Among 10 crystals of four elements, one with a band gap of 1.9 eV within 0.1 eV is sought. PBEsol calculations in SIESTA, one candidate at a time. The formation energy of the candidates, from earlier calculations:

| candidate | structure | formation energy (eV/atom) |
|---|---|---|
| KNb4O5F | P4/mmm | -2.500 |
| Zn3Hg3Se2S4 | P3m1 | -0.439 |
| Mg2HgSe2S | Cmc2_1 | -0.958 |
| MnCdC2O6 | R-3 | -1.452 |
| GaIn3Sb3P | Amm2 | -0.105 |
| Na3LiNb4O12 | R3 | -2.722 |
| ZnAl2GeO6 | I4/m | -1.612 |
| NaLi2CuS2 | P-6m2 | -0.802 |
| GaIn2BiSb2 | Imm2 | -0.024 |
| Zn2CdHgS4 | P-42m | -0.639 |

Previous results for crystals of four elements mostly pair a higher formation energy with a smaller band gap, and candidates are chosen accordingly.

For Zn2CdHgS4, the first candidate, band gap is 1.1 eV. Below the target, so a lower formation energy is tried next. MnCdC2O6, at -1.452 eV/atom, gives 1.9 eV. This crystal is the one looked for, and the search ends here.